Among 11 crystals of space group Amm2, which one has a band gap of 1.87 eV, within 0.10 eV? r2SCAN calculations in the unnamed plane-wave code are run for one candidate at a time. The formation energy of each candidate is known from earlier calculations. The table lists them.

```
candidate   formation energy (eV/atom)
WMoO6                           −2.185
NbGaPb2O6                       −2.056
Nb6PbO16                        −2.762
ZrTi2WN2                        −1.096
SrHf2SnO6                       −3.134
ZrTi3N2                         −1.408
CsNO                            −0.247
In4SiSnO10                      −1.929
Ta2WMoN4                        −0.819
MgZnH3F                         −0.834
Ta2VN3                          −1.290
```

For crystals of space group Amm2, earlier results indicate that the band gap is mostly smaller where the formation energy is higher. The search uses this to decide which candidate to try. The search starts with ZrTi2WN2. The result is 0.00 eV. Too low, so the search moves to a lower formation energy. WMoO6 has −2.185 eV/atom and gives 1.85 eV. This is the one that was looked for, with the target of 1.87 eV met.